Tuning the width of the top valence band of SiC (zinc blende) by isotropic strain

Which isotropic strain gives SiC (zinc blende) a width of the top valence band of 4.79 eV within 0.06 eV? Calculations with PBE in the unnamed code answer this. No settings other than -4.37, -1.24, 0 and +5.41 % can be run.

A first calculation at -4.37 % returns 5.16 eV. Too high a value from the first run, made at the outermost setting, leaves one side to search. Running -1.24 % next yields 4.77 eV. This meets the target within the tolerance, which ends the search. The interpolated setting for exactly 4.79 eV is about -1.40 %.